### Search for the biaxial strain in the (110) plane at which Ge (Ia-3) reaches a target volume per atom

Which biaxial strain in the (110) plane gives Ge (Ia-3) a volume per atom of 23.237 Å³, within 0.070 Å³? This is determined with PBE in CP2K 2026.2. The settings open to calculation are -1.5, 0, +1.5 and +3 %, and no others.

The first run, at +1.5 %, gives 22.748 Å³. The value so far is too low. Since stretching a crystal usually gives it more volume, the next run uses +3 %, which gives 23.241 Å³. That is close enough to the target, so the search stops here.